Target: an effective electron mass of 0.217 mₑ, within 0.008 mₑ. Candidates: 10 crystals that contain nitrogen. Method: PBEsol in VASP, one candidate per run.

Known values of the minimum direct gap, from previous calculations, for all candidates:

```
candidate	structure	minimum direct gap (eV)
Hf3Sn3N8	R3	1.18
Mg4Zr2SiGeN8	P1	2.87
YAl2GaN4	C2/m	1.95
Y6AlInN8	P-42m	0.63
Sc2AlIn2N5	Imm2	1.47
GaB2N3	Imm2	3.07
ZrHf2N4	R3m	0.85
AlB2PN2	I-4m2	1.10
SnPN3	Amm2	1.47
Al4P3N	P-43m	0.52
```

Earlier results for crystals that contain nitrogen show that those with a larger minimum direct gap mostly have a larger effective electron mass. This guides the choice of candidates.

The calculation for Hf3Sn3N8 comes first and yields 0.265 mₑ.

Since the value is above the target, the search moves to a smaller minimum direct gap. Y6AlInN8, at 0.63 eV, yields 0.277 mₑ.

The result for Y6AlInN8 runs against the expected trend. The minimum direct gap does not fully determine the outcome. Further candidates follow. Since the value is above the target, the search moves to a smaller minimum direct gap. Al4P3N, at 0.52 eV, yields 0.215 mₑ.

The search ends with this crystal.